Candidates from a set of 8 crystals that contain tin are calculated in turn, with r2SCAN in the unnamed code, until one has a band gap within 0.020 eV of 2.373 eV. Prior to the calculations, each structure was relaxed using PBE. The mean atomic mass of each candidate is already known and is listed below.

| candidate | mean atomic mass (u) |
|---|---|
| MgCdSn2PbS5 (Fmm2) | 74.16 |
| Ag2SnBi (P-6m2) | 135.86 |
| SnPb6Se7 (I4/mmm) | 136.76 |
| Ni7Sn4 (P-6m2) | 80.52 |
| SnO2 (P3_221) | 50.24 |
| SnSO (P2_13) | 55.59 |
| Ge2SnSe3 (C2/m) | 83.48 |
| Au9HgSn2 (C2) | 184.23 |

In earlier results for crystals that contain tin, the mean atomic mass and the band gap mostly move in opposite directions: a higher mean atomic mass comes with a smaller band gap. The search uses this.

The search starts with Ag2SnBi, which gives 0.000 eV. This is too low, so a crystal with a lower mean atomic mass is next: SnO2, with 50.24 u. It gives 2.379 eV. This crystal fulfils the condition. The search ends after two runs.